# Which biaxial strain in the (001) plane gives the target strain normal to the plane for InS (C2/m)

The target was a strain normal to the plane of -2.03 % for InS (C2/m), with a tolerance of 0.20 %, and the setting to find was the biaxial strain in the (001) plane. All runs used PBE+D3(BJ) in the unnamed plane-wave code. Runs were possible at -1, -0.5, +0.5 and +1 % and at no other settings.

My first run was at +0.5 %. It gave -1.06 %. Since a crystal that is stretched in a plane usually gets thinner across it and the current value was too high, the next run went to +1 %. That run gave -2.02 %. That was within the tolerance of the target, so the search stopped there.